**Which of the crystals that contain chromium has the effective electron mass we need**

To find a crystal with an effective electron mass of 3.53 mₑ (within 0.08 mₑ) among 8 crystals that contain chromium, I ran PBE calculations in the unnamed plane-wave code, one candidate after another. For each candidate, the band gap is known from earlier work, and I've listed it below.

| candidate | structure | band gap (eV) |
|---|---|---|
| CsLiCrO4 | F-43m | 2.9 |
| Cr2CdS4 | spinel | 0.5 |
| Zn2Cr3AlS8 | R-3m | 0.4 |
| CrAlCdS4 | Imma | 1.1 |
| CrAl3Cd2S8 | R-3m | 1.4 |
| MnCr2S4 | spinel | 0.4 |
| Ca2CrWO8 | I-4m2 | 2.8 |
| Cr3AlCd2S8 | R-3m | 0.8 |

I chose candidates with one trend in mind: in earlier results for crystals that contain chromium, those with a larger band gap tend to have a larger effective electron mass. For MnCr2S4, the first candidate, the effective electron mass came out as 0.60 mₑ. Too low, so I moved to a crystal with a larger band gap, namely Ca2CrWO8 (2.8 eV), which gave 2.27 mₑ. Since the result is below the target, I picked CsLiCrO4, whose band gap is larger, at 2.9 eV. It came out at 3.52 mₑ. So this is the crystal in question, and the search ended after three runs.